Target density: 5.14 g/cm³, within 0.30 g/cm³. Candidates: 11 crystals of space group P4/nmm. Calculated one by one, PBEsol, VASP 6.6.1.

Mean atomic mass is already known for every candidate. Listed below.

```
candidate  mean atomic mass (u)
NaAgO                        49
CsMnSb                      103
SmBiTe                      162
CeIr2P2                     117
PrAl2Ag2                     82
HfTaN                       124
InCu2                        81
Na2LaBiSb                   103
MgZnCd4N4                    60
CaScSi                       38
LaMgBN                       47
```

Earlier results on crystals of space group P4/nmm: mean atomic mass and density mostly rise together. A higher mean atomic mass usually means a higher density. This guides which candidate to try.

First calculation, CaScSi: 2.60 g/cm³. Under target, so higher mean atomic mass next. Candidate MgZnCd4N4, mean atomic mass 60 u. Result: 6.72 g/cm³. Linear estimate: mean atomic mass near 52 u. Nearest remaining candidate is NaAgO, at 49 u. Got 5.61 g/cm³. From the last two results, a straight line points to a mean atomic mass of about 44 u. Ran LaMgBN (47 u): 5.07 g/cm³. The crystal we looked for is found. The search ends.